**Looking through crystals that contain fluorine for the right density**

The aim here is to find, among 13 crystals that contain fluorine, one with a density of 3.045 g/cm³ to within 0.100 g/cm³. Each candidate gets its own optB88-vdW calculation in SIESTA, one after the other. Here is the mean atomic mass of each candidate, which we already know:

| candidate | structure | mean atomic mass (u) |
|---|---|---|
| CaZnBiF | P4/nmm | 83.36 |
| SbF5 | P6_3/mmc | 36.12 |
| SrPbF4 | R-3m | 61.80 |
| BaIF | P4/nmm | 94.41 |
| AlF3 | R-3c | 20.99 |
| KNa3F4 | Pm-3m | 23.01 |
| CaMgBiF | P4/nmm | 73.09 |
| YTaBr7F | P1 | 84.82 |
| CaCdPF | P4/nmm | 50.62 |
| CaClF | P4/nmm | 31.51 |
| BaBrF | P4/nmm | 78.74 |
| BaClF | P4/nmm | 63.93 |
| K2SnF6 | P-3 | 34.54 |

Among crystals that contain fluorine, a higher mean atomic mass has mostly gone with a higher density in earlier results, so that is our guide here.

We began with K2SnF6, whose density comes out at 3.830 g/cm³.

That is too high, so we moved to a crystal with a lower mean atomic mass: KNa3F4, at 23.01 u. It gives 2.587 g/cm³.

Drawing a straight line through the two latest results, the target should sit at a mean atomic mass of roughly 27.26 u. Among those left, CaClF is nearest at 31.51 u. Its result is 3.067 g/cm³.

With that, we have found the crystal we wanted, and no further candidates need checking.